Which of 9 crystals that contain lead has a density of states near the Fermi level of 0.24 states/eV per atom, within 0.01 states/eV per atom? We calculate the density of states near the Fermi level for one candidate at a time, with r2SCAN in VASP 6.6.1. Relaxation of the structures was done earlier, with PBE. The candidates and their known mean atomic masses are listed below.

| candidate | structure | mean atomic mass (u) |
|---|---|---|
| CaRu2PbO6 | P4/mmm | 54.54 |
| SrNb2PbO6 | P4/mmm | 57.66 |
| HfNbPb2O6 | P4/mmm | 78.18 |
| TaFePb2O6 | Pmm2 | 74.72 |
| CuPbSO | Pmmm | 79.70 |
| Ag2GePbS4 | C2/m | 77.98 |
| Ru4SiPb | P-6m2 | 106.59 |
| Si2SnPbC2 | Imm2 | 67.68 |
| TaGe2Pb2C | P3m1 | 125.44 |

Among crystals that contain lead, a higher mean atomic mass has mostly gone with a higher density of states near the Fermi level in earlier results, and the choice follows this.

We start with SrNb2PbO6. Its density of states near the Fermi level comes out as 0.32 states/eV per atom. Since the value is too high, we pick CaRu2PbO6, whose mean atomic mass is lower at 54.54 u. The result is 0.24 states/eV per atom. This is the crystal that was looked for, and the search ends.